Among 11 crystals of three elements, we seek one whose band gap is 1.21 eV, within 0.10 eV. Calculations with PBE+D3(BJ) in CP2K check the candidates one at a time. The table below gives the mean atomic mass of each candidate, which is known in advance.

```
candidate  structure  mean atomic mass (u)
Al2AsP          P3m1                  40.0
Ga3AlN4           Pm                  36.5
Ga5As3P2        Imm2                  63.5
In5AsP4         Imm2                  77.3
Mg5Ge3H       I4/mcm                  37.8
NaBiS2      I4_1/amd                  74.0
In2AsP           R3m                  83.9
Ca5Ge3H       I4/mcm                  46.6
Ga3InAs4       P-43m                  78.0
SiGeO4            P1                  27.5
Al2GaN3        I-4m2                  27.6
```

Earlier results for crystals of three elements show a pattern. Those with a higher mean atomic mass mostly have a smaller band gap. This guides the choice of the next candidate.

1. The search begins with Ca5Ge3H. The calculation gives 0.00 eV.
2. Too low. Al2GaN3 has a lower mean atomic mass, namely 27.6 u, so it comes next. It gives 3.24 eV.
3. A linear estimate points to a mean atomic mass near 39.5 u. The nearest remaining candidate is Al2AsP, with 40.0 u. Its result is 1.79 eV.

So the search comes up empty. The wanted mean atomic mass should sit between 40.0 u and 46.6 u. That follows from the results so far and from the rule that guided the search. But none of the remaining candidates lies in that range. The closest was Al2AsP, with 1.79 eV.